The maximum atomic spin moment of MnGaNiPt (F-43m) depends on the pressure. We seek the setting that gives 3.47 μB, within 0.01 μB, using calculations with PBEsol in VASP 6.6.1. Calculations are available only at the following settings: 0, 4, 8 and 12 GPa.

At 0 GPa, the initial run gives 3.51 μB.

The first run was made at the extreme setting, and the value obtained is too high. Only settings on one side remain, so 4 GPa is taken next. It gives 3.47 μB. This value is close enough to 3.47 μB, and the search is complete after two runs.